Here we have 11 crystals that contain zirconium, and we want the one whose band gap is 3.00 eV, within 0.20 eV. We'll compute band gap candidate by candidate with MS2 in VASP 6.6.1. Earlier calculations give us the formation energy for each candidate, listed here:

| candidate | formation energy (eV/atom) |
|---|---|
| BaCaZr2O6 (I-42m) | -3.4572 |
| KLaZr2O6 (I-42m) | -3.3783 |
| ZrPtRuSi2 (I-4m2) | -0.8194 |
| ZrHfCN (P4/mmm) | -1.4557 |
| KLaZrTiO6 (I-4) | -3.2906 |
| CaZr2PbO6 (I-42m) | -3.0347 |
| MgZrO3 (P4mm) | -2.9525 |
| ZrHfTi2O8 (P422) | -3.4089 |
| ZrSiC2 (Pmm2) | 0.4533 |
| Zr3Si5C8 (P-4) | -0.0116 |
| ZrHfO4 (Cmmm) | -3.6311 |

In crystals that contain zirconium, the trend from earlier results is that the band gap is mostly smaller where the formation energy is higher. We'll let that guide the choice.

1. We begin with MgZrO3 and get a band gap of 2.47 eV.
2. This is too low. A crystal with a lower formation energy is next. This is ZrHfTi2O8, with a formation energy of -3.4089 eV/atom. It gives 3.25 eV.
3. The linear estimate from the last two results says formation energy should be about -3.2626 eV/atom. We take KLaZrTiO6, with -3.2906 eV/atom, the closest left, and get 2.98 eV.

This one meets the target of 3.00 eV within the tolerance, which makes it the crystal we were after.